Our goal is a change in volume per atom of -0.79 %, within 0.03 %, and the candidates are 13 tantalum-doped crystals that contain nitrogen. Each is calculated separately with PET-OMat-S using UPET 0.3.1.

Earlier calculations give the distance to the site's neighbours of each candidate, and these values are listed in the table below.

```
candidate  crystal structure                                                               defect  mean distance to neighbours (Å)
HfNbN2                 P-6m2                                           Ta-doped, cell of 36 atoms                            2.228
Hf5VC2N4                  Cm                                           Ta-doped, cell of 36 atoms                            2.241
Hf4CN3                  Cmmm                                           Ta-doped, cell of 32 atoms                            2.269
NbCrN                 P4/nmm                                           Ta-doped, cell of 24 atoms                            2.176
HfNb2CN2               P-3m1                                           Ta-doped, cell of 24 atoms                            2.232
Hf2Nb2CN3                 Pm                                           Ta-doped, cell of 32 atoms                            2.241
Zr2Hf3N5                R-3m                                           Ta-doped, cell of 30 atoms                            2.254
TiCrN2                  R-3m                                           Ta-doped, cell of 28 atoms                            2.117
ZrHfN2                P4/mmm  Ta-doped, −0.8% biaxial strain in the (001) plane, cell of 32 atoms                            2.230
Zr3HfN4                Pm-3m                                           Ta-doped, cell of 32 atoms                            2.296
Hf5TiN6                P-3m1                                           Ta-doped, cell of 48 atoms                            2.242
HfTiN2                P4/mmm                                           Ta-doped, cell of 32 atoms                            2.201
NbMoN2                  Pmm2                                           Ta-doped, cell of 32 atoms                            2.214
```

Since earlier results for tantalum-doped crystals that contain nitrogen show that a larger distance to the site's neighbours mostly goes with a smaller change in volume per atom, the distance to the site's neighbours of each candidate serves as a guide in choosing which one to try.

The first candidate is Ta-doped NbCrN, and its change in volume per atom comes out as -0.12 %.

Because the last value is too high, the next candidate should have a larger distance to the site's neighbours. Ta-doped HfNb2CN2, at 2.232 Å, is chosen and yields -0.79 %.

This is within the tolerance around the target of -0.79 %, so the crystal sought has been found.